Which of 11 crystals that contain platinum has a Young's modulus of 201.9 GPa, within 5.0 GPa? Calculations with MACE-MPA-0 in MACE answer this, one candidate at a time. Previous calculations have already established the volume per atom of the candidates, and these values are listed here.

| candidate | structure | volume per atom (Å³) |
|---|---|---|
| NiCu3Pt2 | P-3m1 | 13.383 |
| Co2PdPtSi4 | Pm | 13.292 |
| Nb12AlAgPt2 | P2/m | 17.665 |
| Fe3Co3PtW | P-4m2 | 12.266 |
| CoPtW6 | P4/mmm | 15.137 |
| Y2Pt2SbAs | R3m | 22.985 |
| Co2NiPtSi8 | C2/m | 13.864 |
| Au2PtIr | P-6m2 | 16.408 |
| LiGaAgPt | F-43m | 15.523 |
| Ni2PtRuSi4 | Pm | 13.439 |
| MnCoPt6 | Pmm2 | 15.009 |

Earlier results for crystals that contain platinum show that those with a larger volume per atom mostly have a lower Young's modulus. This guides the choice among the candidates.

Taking LiGaAgPt as the first candidate, we obtain a Young's modulus of 37.1 GPa. Since the result falls short of the target, we turn to a smaller volume per atom and take Fe3Co3PtW, with 12.266 Å³, which gives 209.4 GPa. A linear estimate through the last two points gives a volume per atom of about 12.408 Å³ for the target. The remaining candidate closest to this is Co2PdPtSi4, with 13.292 Å³, and the calculation gives 206.9 GPa. This meets the target 201.9 GPa within the tolerance, and the search among the crystals concludes after three runs.